This search varies the biaxial strain in the (0001) plane for HfTiSi (P6_3/mmc). The target volume per atom is 16.7 Å³, within 0.1 Å³. Each run is a calculation with PET-OMAD-S in UPET 0.3.1. Calculations can be done at -1.2, 0, +1.2 and +2.4 % and at no other setting.

The search starts at 0 %. The result is 16.4 Å³. The value is too low. We know that stretching a crystal usually gives it more volume. So we move to +2.4 %. The result is 16.9 Å³. A linear estimate from the last two runs gives about +1.4 %. The run is made at +1.2 %, the nearest setting. Result: 16.6 Å³. This is within the tolerance. The search ends.